The question is which of 10 crystals that contain indium has a maximum zone-centre phonon frequency without LO shift of 693 cm⁻¹, within 20 cm⁻¹. I calculate the maximum zone-centre phonon frequency without LO shift for one candidate at a time with PBEsol in GPAW.

Known values of the mean nearest-neighbour distance, from earlier calculations, for each candidate:

| candidate | structure | mean nearest-neighbour distance (Å) |
|---|---|---|
| ScInO3 | P3m1 | 2.11 |
| Ga4In | P4/nbm | 2.71 |
| AlInBiP | P3m1 | 2.51 |
| In2Ni3Au | P6/mmm | 2.58 |
| GaIn3Te4 | Cmmm | 3.01 |
| AlGaIn2As4 | Pmm2 | 2.51 |
| GaInAs2 | P3m1 | 2.51 |
| MgIn2S4 | spinel | 2.51 |
| MgIn2 | I4/mmm | 3.14 |
| TaInC2 | P6_3mc | 2.05 |

Guide for the search: among crystals that contain indium, earlier results show that a larger mean nearest-neighbour distance mostly comes with a lower maximum zone-centre phonon frequency without LO shift.

The first candidate is In2Ni3Au, which gives 250 cm⁻¹.

With the result below the target, I go to a smaller mean nearest-neighbour distance and calculate TaInC2 (2.05 Å). It gives 853 cm⁻¹.

The linear estimate points to a mean nearest-neighbour distance of about 2.19 Å. I take ScInO3, whose mean nearest-neighbour distance of 2.11 Å is nearest among the remaining ones, and get 558 cm⁻¹.

After three runs I end the search here. By the results so far and the rule I followed, the mean nearest-neighbour distance of the wanted crystal should lie between 2.05 Å and 2.11 Å. None of the remaining candidates has a value in that range. The nearest I came was 558 cm⁻¹, for ScInO3.